The volume per atom of YSc2N3 (Immm) should come to 12.35 Å³, within 0.02 Å³. I searched for the pressure that does this, using rev-vdW-DF2 in CP2K. We can only run it at 0, 2, 4, 6 and 8 GPa.

The first run, at 4 GPa, gave 12.23 Å³. We are too low at this point. It is known that pressure lowers the volume per atom. That points to 0 GPa, which gives 12.49 Å³. A straight line through the last two runs reaches the target at about 2.2 GPa. The nearest available setting is 2 GPa. It gave 12.36 Å³. This lies within the tolerance of the target. The search took three runs.